So, for YB2 (P6/mmm), we're looking for the biaxial strain in the (0001) plane where the density comes out at 5.23 g/cm³, within 0.01 g/cm³. Each run is an r2SCAN calculation in the unnamed plane-wave code. The runs available to us cover -3.6, -2.4, -1.2 and 0 %, and nothing in between.

We start at 0 % and get 5.04 g/cm³. We are too low at this point. The physics helps here: stretching a crystal usually lowers its density. So we move to -2.4 %, and that gives 5.23 g/cm³. That is within the tolerance, so we stop.